Among 12 crystals of three elements, the one with a minimum direct gap of 4.4 eV is to be found, to within 0.1 eV. The candidates are calculated one at a time in GPAW 26.7.0 with GLLB-SC. Before these calculations, the crystal structures had been relaxed with rev-vdW-DF2.

Before the search is started, the mean atomic mass is known for every candidate, as shown below.

| candidate | structure | mean atomic mass (u) |
|---|---|---|
| Sn2S3O12 | R-3 | 30.9 |
| MoTeSe | P6_3mc | 100.8 |
| Ge2SeS | Pmn2_1 | 64.1 |
| CdSnO2 | P4/nmm | 65.8 |
| GeSnSe2 | Pmn2_1 | 87.3 |
| Mo4Te5Se3 | Pm | 104.9 |
| WMoSe4 | P-6m2 | 99.3 |
| InB2N3 | Fmm2 | 29.7 |
| W2Te3Se | C2/m | 138.2 |
| SiSnP2 | R3m | 52.2 |
| Sn2SeS | P2_1/m | 87.1 |
| ZnSnS2 | P-6m2 | 62.1 |

Among crystals of three elements, a higher mean atomic mass has mostly been found together with a smaller minimum direct gap in earlier results. The search is guided by this rule. First, GeSnSe2 is calculated, and a value of 1.3 eV is found. The result lies below the target. For this reason Sn2S3O12 is taken next, as its mean atomic mass is lower (30.9 u). A value of 4.4 eV is obtained. With 4.4 eV, the result for Sn2S3O12 lies within the tolerance, so the search is finished.